Which of 8 crystals that contain strontium has a minimum direct gap of 3.557 eV, to within 0.100 eV? Each candidate is calculated in turn with PBEsol in the unnamed code.

The formation energy of each candidate, known from earlier calculations, is listed below.

```
candidate              formation energy (eV/atom)
Sr2ZnCu2S2O2 (I4/mmm)                     -1.5214
SrMg2F6 (P-3m1)                           -3.5184
SrTi2PbO6 (P4mm)                          -2.8140
SrPtTeO6 (P312)                           -1.4975
Ba3SrZr2Hf2O12 (I4mm)                     -3.3899
Sr2HfGeO6 (Fm-3m)                         -2.9047
SrMgO2 (Cmcm)                             -2.6753
SrMg2As2 (P-3m1)                          -0.9615
```

Earlier results for crystals that contain strontium show that those with a higher formation energy mostly have a smaller minimum direct gap, which guides the choice of candidate.

1. The first calculation, for SrPtTeO6, gives a minimum direct gap of 2.402 eV.
2. Since this lies below the target, the next candidate is SrMgO2, with a lower formation energy of -2.6753 eV/atom. It gives 3.565 eV.

The search is complete after two runs, as this is the crystal sought.